The goal is a density of 4.10 g/cm³ for Al4Sb3As (Amm2), within 0.01 g/cm³. We vary the biaxial strain in the (001) plane and calculate with PET-OMAD-S in UPET. Calculations are available only at -0.8, 0, +0.8 and +1.6 %.

At 0 %, the result is 4.14 g/cm³. So far the value is too high. The next setting is +0.8 %, chosen because stretching a crystal usually lowers its density. It gives 4.10 g/cm³. The tolerance is met, and the search ends here.